Target: a density of 9.00 g/cm³, within 0.20 g/cm³, among 12 crystals of space group P2/m that contain oxygen. Method: PBE in the unnamed plane-wave code, one candidate per run. The table gives the known mean atomic mass of all candidates.

| candidate | mean atomic mass (u) |
|---|---|
| Mg3CdO4 | 31 |
| SiGe3O8 | 31 |
| Mg3CuO4 | 25 |
| ZrW3O8 | 64 |
| Ti3VO8 | 27 |
| ZrHfMo2O8 | 49 |
| RhIr3O8 | 67 |
| TaW3O8 | 72 |
| LiCo2O4 | 27 |
| ZrSi3O8 | 25 |
| GeSn3O8 | 46 |
| KLaZrTiO6 | 41 |

The choice of candidates is guided by a trend seen in earlier results for crystals of space group P2/m that contain oxygen: where the mean atomic mass is higher, the density is mostly higher as well. The first run is for ZrHfMo2O8 and gives 7.69 g/cm³. The value is too low, so the search turns to a higher mean atomic mass: ZrW3O8, at 64 u, gives 9.07 g/cm³. That is within the tolerance, so this is the crystal the search was meant to find.